We look for the strain along [1-100] under uniaxial stress at which GaIn3Se4 (P3m1) has a minimum direct gap of 0.440 eV, within 0.010 eV, and run PBE+D3(BJ) calculations in VASP to find it. We can run the calculations only at -2, -1, 0, +1 and +2 %.

Starting at +1 %, we obtain 0.251 eV. The value is too low. With only one run we cannot tell the direction, so a second run at +2 % follows and gives 0.185 eV. A straight line through the last two runs reaches the target at about -1.9 %. The nearest available setting is -2 %, which gives 0.438 eV. That hits the target. The search ends at -2 % with 0.438 eV, after three runs.